At which biaxial strain in the (0001) plane does the volume per atom of Al3As2P (P3m1) reach 22.72 Å³, within 0.08 Å³? We answer this with PBE+D3(BJ) calculations in GPAW. The available settings are -2.4, -1.2, 0, +1.2 and +2.4 %. No other settings can be run.

Starting at 0 % yields 21.95 Å³. So far the result is too low. We know that stretching a crystal usually gives it more volume. This points to +2.4 %, which gives 22.73 Å³. The result meets the tolerance. We stop here.